### Selecting among crystals of space group Pa-3 by Debye temperature

Target: a Debye temperature of 540 K, within 20 K. Candidates: 12 crystals of space group Pa-3. Method: r2SCAN in the unnamed code, one crystal per run. Earlier calculations give the following values of volume per atom for the candidates:

| candidate | volume per atom (Å³) |
|---|---|
| OsS2 | 14.935 |
| PtSe2 | 19.738 |
| AlAs | 21.166 |
| GeO2 | 8.617 |
| MoP2 | 18.166 |
| NiAs2 | 15.845 |
| IrO2 | 9.689 |
| FeS2 | 13.152 |
| HfO2 | 11.447 |
| PdTe2 | 24.744 |
| RuTe2 | 22.275 |
| RuO2 | 9.437 |

Among crystals of space group Pa-3, a larger volume per atom has mostly gone with a lower Debye temperature in earlier results, and this guides which candidate to try next.

We start with RuO2. It gives 722 K. Too high. We move to a crystal with a larger volume per atom, namely FeS2 (13.152 Å³), which gives 741 K. The result for FeS2 moved away from the target, against the rule of thumb, so volume per atom is not all that counts. The search continues. To bring the value down toward the target, we try a larger volume per atom. MoP2, at 18.166 Å³, gives 178 K. A straight line through the last two results suggests a volume per atom near 14.942 Å³. OsS2, at 14.935 Å³, is the nearest remaining candidate and yields 536 K. This crystal meets the target of 540 K within the tolerance, so it is the one we were looking for, found after four runs.